Among 10 crystals of space group I4_1/amd, a crystal with a band gap of 1.1 eV, within 0.1 eV, is sought. Candidates are calculated one after another with PBE, using SIESTA. Values of the mean nearest-neighbour distance from earlier calculations are available for all candidates and are collected below.

```
candidate  mean nearest-neighbour distance (Å)
SnO2                                     2.112
ZrSiO4                                   1.730
ZrO2                                     2.085
TiAl2                                    2.743
HfO2                                     2.073
Mn2ZnO4                                  1.947
TiO2                                     1.948
LiInO2                                   2.212
NaBiO2                                   2.442
NbBO4                                    1.579
```

Earlier results show a trend for crystals of space group I4_1/amd: those with a larger mean nearest-neighbour distance mostly have a smaller band gap. Candidates are chosen with this in mind. The search starts with TiAl2, for which the calculation gives 0.0 eV. Because the result lies below the target, the choice falls on a crystal with a smaller mean nearest-neighbour distance, namely NaBiO2 (2.442 Å). The calculated value is 1.1 eV. This lies within the tolerance, and the crystal is accordingly the one being looked for.